The question is at which biaxial strain in the (0001) plane the density of NiTe2 (CdI2 type) reaches 7.851 g/cm³, within 0.010 g/cm³, and PBE+D3(BJ) calculations in VASP are used to find it. The choice is restricted to -2, -1, 0, +1 and +2 %, since those are the only settings at which runs can be made.

At -2 %, the first result is 8.131 g/cm³. The value so far is too high, and since stretching a crystal usually lowers its density, the next setting to try is -1 %, which gives 8.069 g/cm³. A linear estimate from the last two results points to roughly +2.5 %. Running at +2 %, the nearest setting to that, gives 7.845 g/cm³. This is close enough to the target of 7.851 g/cm³, and the search ends after three runs.